### Finding the pressure at which Ba2HfTiO6 (Fm-3m) reaches a target minimum direct gap

Calculations with LDA in Quantum ESPRESSO are used to find the pressure that brings the minimum direct gap of Ba2HfTiO6 (Fm-3m) to 2.43 eV, within 0.01 eV. All structures used here had first been relaxed with PBE. Calculations can be done at 0, 3, 6 and 12 GPa and at no other setting.

At 0 GPa, the first run gives 2.34 eV.

A value that is too low at the outermost setting leaves a single direction open. The search therefore continues with 6 GPa and obtains 2.43 eV.

The result lies close enough to 2.43 eV, so the search stops after two runs.